Among 13 crystals of three elements, I look for one with an elastic constant C44 of 62.0 GPa, allowing 3.0 GPa either way. Each candidate is calculated separately with MACE-MPA-0 in MACE 0.3.16.

The following table lists the mean nearest-neighbour distance for every candidate, as known from earlier calculations.

```
candidate,structure,mean nearest-neighbour distance (Å)
ZrNbRu2,P4/mmm,2.781
MoTeO6,P4mm,1.876
Sn3Se2S,P-3m1,2.979
Sc4InN5,R-3m,2.267
NdYO3,P3m1,2.333
InNi2Ag,P-6m2,2.604
Zr2Hf3O10,I4/mmm,2.206
VSiGe,P4mm,2.582
Sn2SeS,R-3m,2.960
LiNbO3,cubic perovskite,2.163
HfNb2O6,P-3m1,2.175
Co3Cu2Pt3,R3m,2.564
SrMnIn2,I4/mmm,3.094
```

Earlier results on crystals of three elements link a larger mean nearest-neighbour distance to a lower elastic constant C44 in most cases, and I rely on that when picking candidates.

1. I begin the search with NdYO3 and obtain an elastic constant C44 of 69.6 GPa.
2. That is too high, so I turn to a crystal with a larger mean nearest-neighbour distance: Co3Cu2Pt3, whose mean nearest-neighbour distance is 2.564 Å. It gives 62.0 GPa.

This is the crystal I was looking for, so the search ends here.